## Finding a target maximum zone-centre phonon frequency without LO shift among crystals of space group Fd-3m

The goal is a maximum zone-centre phonon frequency without LO shift of 179.67 cm⁻¹, with a tolerance of 20.00 cm⁻¹. We go through 12 crystals of space group Fd-3m one at a time and calculate the maximum zone-centre phonon frequency without LO shift with SevenNet-0 in SevenNet 0.13.0. Earlier calculations provide the following values of the volume per atom for the candidates.

```
candidate  volume per atom (Å³)
Lu2Hf2O7                 12.741
Ge3As4                   23.009
Sc2Zr2O7                 12.479
Lu2Zr2O7                 13.005
CsMo2Se6                 31.371
In2Os2O7                 11.917
Si3Sb4                   26.439
LiTe2O6                  15.723
WS2                      17.486
MgMnSe2                  20.745
SnS2                     24.473
NaSn2                    30.788
```

The choice follows a trend in earlier results for crystals of space group Fd-3m: where the volume per atom is larger, the maximum zone-centre phonon frequency without LO shift is mostly lower. First, we calculate Ge3As4 and obtain 205.88 cm⁻¹. Too high, so we turn to SnS2, whose volume per atom of 24.473 Å³ is larger. It gives 289.42 cm⁻¹. With SnS2, the result moves the wrong way despite the rule of thumb. Other factors besides the volume per atom matter, and the search goes on. Since the value is too high, the next choice is Si3Sb4, with a larger volume per atom of 26.439 Å³. The calculation returns 278.09 cm⁻¹. To bring the result down toward the target, we choose a larger volume per atom: NaSn2 with 30.788 Å³, giving 174.67 cm⁻¹. That identifies the crystal in question, which ends the search after four runs.